Out of 9 crystals that contain indium we seek one whose band gap is 1.177 eV to within 0.050 eV, computing the band gap for one candidate at a time with WC in GPAW 26.7.0. Lattice and atomic positions were taken from an earlier relaxation carried out with PBEsol.

For every candidate, the mean atomic mass is known in advance:

```
candidate          mean atomic mass (u)
Sc2InN3 (P2_1/m)                     41
AlInP2 (P3m1)                        51
AlGa2In3N6 (Amm2)                    50
GaIn2P3 (I-4m2)                      65
Ga5InSb5As (Pmm2)                    96
Zn2GaInNi4 (Pmmm)                    69
BaIn4 (I4/mmm)                      119
InCuO2 (R-3m)                        53
InBSbP (Pmm2)                        70
```

The choice of candidates is guided by a trend seen in earlier results for crystals that contain indium: where the mean atomic mass is higher, the band gap is mostly smaller. The first run is for GaIn2P3 and gives 0.780 eV. Since the value is too low, the next crystal should have a lower mean atomic mass. The choice is AlGa2In3N6, at 50 u, and it yields 0.351 eV. With AlGa2In3N6 the value moved away from the target, contrary to the rule of thumb. The mean atomic mass evidently does not decide everything, and the search goes on. Because the last result falls short of the target, Sc2InN3 is taken next for its lower mean atomic mass of 41 u. Its result is 1.210 eV. With this the search is complete. This crystal meets the target of 1.177 eV within the tolerance.